The task is to find the share of Se replaced by Te that gives ZrSeS (single layer) a mean nearest-neighbour distance of 2.661 Å, to within 0.002 Å. The runs use PBE in GPAW. Calculations are available only at the following settings: 0, 25, 50 and 75 %.

At 25 %, the result is 2.625 Å.

Since the result is too low and one run cannot tell the direction, a second run follows at 75 %. It gives 2.660 Å. This lies within the tolerance of the target, so the search ends after two runs.